For SnSiO4 (P2), we search for the share of Si replaced by Ge that gives a band gap of 2.05 eV, within 0.03 eV, using PBE as implemented in VASP 6.6.1. We compute this quantity only at 0, 33.3, 66.7 and 100 %.

The search begins at 0 %, which yields 2.60 eV. Because the first run sits at an extreme setting and its value exceeds the target, every remaining candidate lies on one side. The next run uses 33.3 % and yields 2.47 eV. Since the step points in the right direction but is too small, the next run is at 66.7 %. It yields 2.28 eV. We continue in the same direction to 100 %, because the last step did not go far enough, and obtain 2.07 eV. The result meets the tolerance, and no further runs are needed.